Effective hole mass of Ge2SeS (single layer) as a function of biaxial strain in its plane

The question is which biaxial strain in its plane brings the effective hole mass of Ge2SeS (single layer) to 0.142 mₑ, within 0.007 mₑ. It is answered with PBEsol in FLEUR. Values are available at -2, -1, 0, +1 and +2 %. Other settings have no entries.

The search begins at -2 %, with a result of 0.116 mₑ. The first result, from an end setting, was too low. Settings on one side are all that is left. We try 0 % next. The result is 0.169 mₑ. By a straight line through the last two points, the target lies at about -1.0 %. Nearest setting: -1 %. Result: 0.140 mₑ. This matches the target of 0.142 mₑ within the tolerance. The search stops after three runs.